### Choice of strain along [1-100] under uniaxial stress to reach a specified uniaxial stress for Ca2Si3C (R32)

The question addressed here is which strain along [1-100] under uniaxial stress gives Ca2Si3C (R32) a uniaxial stress of 1.848 GPa, to within 0.200 GPa. Runs are carried out with PET-MAD-S 1.6 in UPET. Calculations can be run only at the following settings: -2.4, -1.2, +1.2 and +2.4 %.

A first calculation at -1.2 % returns -1.026 GPa. It is known that more stretching needs more tensile stress. With the present value too low, the search therefore moves to +2.4 %, which returns 1.963 GPa. The result is within tolerance, which concludes the search. An interpolation between runs places the exact value of 1.848 GPa at around +2.26 %.